To find which of 10 crystals that contain selenium comes within 0.080 eV of a minimum direct gap of 2.560 eV, I ran WC in Elk for one candidate at a time. These values rest on structures relaxed with PBEsol. For every candidate, the mean atomic mass is known in advance:

| candidate | structure | mean atomic mass (u) |
|---|---|---|
| MgCdSe2 | P3m1 | 74 |
| HgPbSeS | R3m | 130 |
| Ge2PbTe2Se | P3m1 | 114 |
| LiYSe2 | R-3m | 63 |
| Zn2Be2Te2SeS | P3m1 | 64 |
| MgHgSe2 | R3m | 96 |
| La2SeO2 | P-3m1 | 78 |
| ZrHfSe2O2 | Pmm2 | 77 |
| Zn2TeSe | P-4m2 | 84 |
| CdSe | zinc blende | 96 |

In earlier results for crystals that contain selenium, the minimum direct gap was mostly smaller where the mean atomic mass was higher. I took this as the guide for the search.

The first candidate is MgHgSe2, with a minimum direct gap of 0.185 eV. Below the target. LiYSe2 has a lower mean atomic mass, 63 u, and gives 2.566 eV. That meets the target of 2.560 eV, and the search stops after two runs.